Among 13 crystals that contain tin, a crystal with an effective electron mass of 1.377 mₑ, within 0.030 mₑ, is sought. Calculations with mBJ in VASP 6.6.1 are carried out for one candidate after another. The structures used here were obtained beforehand by relaxation with PBE.

The minimum direct gap of each candidate, known from earlier calculations, is listed in the following table.

| candidate | structure | minimum direct gap (eV) |
|---|---|---|
| Si3SnO8 | P-4 | 6.1 |
| SnSiO4 | P6_3 | 5.2 |
| SiGeSn2O8 | C2/m | 2.7 |
| HfSnO4 | Cmmm | 3.9 |
| TiSi2SnO8 | Pmmm | 2.4 |
| SnC2O6 | C222 | 3.8 |
| MgSn2PbO6 | R3 | 3.3 |
| Hf2SiSnO8 | Cmm2 | 4.3 |
| SiGe2SnO8 | Pmmm | 3.1 |
| K2MgSnO4 | F-43m | 4.3 |
| Mg4Hf2SiSnN8 | P1 | 3.8 |
| SiGeSn2O8 | Cmm2 | 2.9 |
| GeSn3O8 | Pmmm | 2.0 |

Among crystals that contain tin, a larger minimum direct gap has mostly been found together with a larger effective electron mass in earlier results, and the selection was guided accordingly. For the first candidate, GeSn3O8, a value of 0.243 mₑ is found. With the result too low, Si3SnO8 is taken next, as its minimum direct gap of 6.1 eV is larger. It gives 1.367 mₑ. Si3SnO8 gives 1.367 mₑ and thus meets the target of 1.377 mₑ, after two runs in total.